It was to be determined which of 16 films that contain oxygen has an ionisation energy of 7.0 eV within 0.1 eV. Candidates were calculated one after the other using Quantum ESPRESSO at the PBE level. The candidates are listed below together with their mean nearest-neighbour distance, taken from earlier calculations.

<table>
<tr><th>candidate</th><th>crystal structure</th><th>film</th><th>mean nearest-neighbour distance (Å)</th></tr>
<tr><td>LaAlO3(100)</td><td>I4/mcm</td><td>5.4 Å</td><td>1.961</td></tr>
<tr><td>V2Mn2O7(110)</td><td>C2/m</td><td>10.2 Å</td><td>1.795</td></tr>
<tr><td>SrO(001)</td><td>–</td><td>13 Å, Sr at the surface</td><td>2.534</td></tr>
<tr><td>TaAlO4(010)</td><td>Pbcn</td><td>17.1 Å</td><td>1.864</td></tr>
<tr><td>VInO4(010)</td><td>P2/c</td><td>5.7 Å</td><td>1.800</td></tr>
<tr><td>Cs2CuAgO2(010)</td><td>C2/m</td><td>5.9 Å</td><td>2.195</td></tr>
<tr><td>Zn2CdO3(100)</td><td>C2</td><td>10.2 Å</td><td>1.992</td></tr>
<tr><td>Cu2O(111)</td><td>Pn-3m</td><td>9.9 Å</td><td>1.858</td></tr>
<tr><td>YVO4(001)</td><td>I4_1/a</td><td>5.7 Å</td><td>1.813</td></tr>
<tr><td>Cu3AgO2(0001)</td><td>R-3m</td><td>9.4 Å</td><td>1.926</td></tr>
<tr><td>SnPbO2(11-20)</td><td>R3m</td><td>7.6 Å</td><td>2.127</td></tr>
<tr><td>BaAgO2(001)</td><td>–</td><td>9 Å, Ba at the surface</td><td>2.209</td></tr>
<tr><td>LiPbIO(010)</td><td>C2/m</td><td>4.1 Å</td><td>2.113</td></tr>
<tr><td>NaBiO2(001)</td><td>C2/c</td><td>9.6 Å</td><td>2.185</td></tr>
<tr><td>TiSnO4(010)</td><td>Cmmm</td><td>13.4 Å</td><td>1.979</td></tr>
<tr><td>ZrTiO4(100)</td><td>Pmn2_1</td><td>7.9 Å</td><td>1.863</td></tr>
</table>

The selection is guided by earlier results for films that contain oxygen, in which a larger mean nearest-neighbour distance mostly went with a lower ionisation energy.

The first candidate was NaBiO2(001), for which an ionisation energy of 4.5 eV was obtained.

A result below the target was obtained, so TaAlO4(010) was selected, having a smaller mean nearest-neighbour distance of 1.864 Å. The calculation gave 7.0 eV.

The target of 7.0 eV is met by TaAlO4(010), with 7.0 eV. The search required two runs.